The task is to find the biaxial strain in the (001) plane at which the in-plane stress of CoNi2Ge6 (I4/mmm) reaches 1.5 GPa, within 0.2 GPa. This is answered by calculations with PBEsol in CP2K. A run may be performed at each of the settings -1, -0.5, +0.5 and +1 %, but at no other setting.

The search begins at -1 %, where the result is -1.6 GPa.
It is known that more stretching needs more tensile stress. As the value so far is too low, the next setting lies on the side this indicates, and the run at -0.5 % gives -0.8 GPa.
The straight line through the two most recent results meets the target at roughly +0.94 %. At +1 %, the nearest setting available, the result is 1.6 GPa.
This is within the tolerance, and the search ends here.